The aim is to find the biaxial strain in the (001) plane at which BaSrZrSnO6 (F-43m) has a band gap of 5.22 eV, within 0.02 eV. Each run is an mBJ calculation in VASP. The structures come from an earlier relaxation with PBEsol. Only -0.8, 0, +0.8 and +1.6 % are possible as settings for the runs.

The first run, at −0.8 %, gives 5.51 eV. The result of the first run, taken at an end of the available settings, is too high. This leaves the settings on one side only. With 0 %, the calculation gives 5.37 eV. A straight line through the last two runs reaches the target at about +0.86 %. The nearest available setting is +0.8 %, which gives 5.22 eV. That meets the target within the tolerance, so the search finishes with three runs.